**Finding the biaxial strain in the (0001) plane that gives C (P6_3/mmc) a chosen minimum direct gap**

At which biaxial strain in the (0001) plane does the minimum direct gap of C (P6_3/mmc) come to 6.818 eV, within 0.020 eV? We answer this with PBE0@PBE calculations in GPAW 26.7.0. The crystal structures were relaxed beforehand with PBE. The available settings are -0.8, 0, +0.8 and +1.6 %. No others can be used.

The first run is at 0 %. It gives 6.964 eV.
This is too high. One run does not show which way to go. A second run at -0.8 % gives 7.101 eV.
From the last two runs, a straight line gives about +0.85 %. We take +0.8 %, the nearest setting. It returns 6.825 eV.
That lies within the tolerance. The search took three runs.